### Which pressure gives YCd4SbO4 (P4/mmm) the lattice parameter c we want

The question here is at which pressure the lattice parameter c of YCd4SbO4 (P4/mmm) reaches 7.9924 Å, within 0.0100 Å. We answer it with PET-OMAD-S calculations in UPET 0.3.1. The available settings are 0, 2.5, 5 and 7.5 GPa, and no others can be run.

The first run, at 0 GPa, gives 8.1058 Å. Given that pressure usually shortens the lattice parameters, and with the last value too high, the search moves on to 2.5 GPa. That run gives 7.9960 Å. This is close enough to the target of 7.9924 Å, which ends the search after two runs.